**Searching crystals of space group Pm for a target effective electron mass**

Which of 11 crystals of space group Pm has an effective electron mass of 0.58 mₑ, within 0.02 mₑ? We calculated the effective electron mass for one candidate at a time with GLLB-SC in GPAW 26.7.0. The crystal structures had been relaxed beforehand with r2SCAN.

For each candidate, the minimum direct gap from earlier calculations is as follows:

```
candidate	minimum direct gap (eV)
AlInB2N4	2.086
AlGaIn2N4	1.572
ZnCd2HgS4	1.782
HfTi2SiO8	3.759
AlGa2In3P6	2.083
Si11Ge5	0.943
ZnCdSeS	1.896
ZnCd3Te4	1.363
Ge2Sn6Te2Se5S	1.445
ScAlGa2N4	4.472
Ga8Sb2As3P3	0.462
```

Earlier results for crystals of space group Pm suggest that the effective electron mass is mostly larger where the minimum direct gap is larger, and the search uses this as a guide.

For HfTi2SiO8, the first candidate, the effective electron mass is 1.53 mₑ.

The result is above the target, so we moved to Ga8Sb2As3P3, whose minimum direct gap is smaller at 0.462 eV. It gives 0.06 mₑ.

A straight line through the last two results puts the target at a minimum direct gap of about 1.628 eV. Of those left, AlGaIn2N4 comes nearest (1.572 eV), and it gives 0.15 mₑ.

The value is too low, so the next candidate, AlInB2N4, has a larger minimum direct gap (2.086 eV). It yields 0.39 mₑ.

The search ends without a match. Judging by the results so far and the rule that guided the search, the crystal sought should have a minimum direct gap between 2.086 eV and 3.759 eV, but none of the untried candidates falls within that range. The closest result was that of AlInB2N4, at 0.39 mₑ.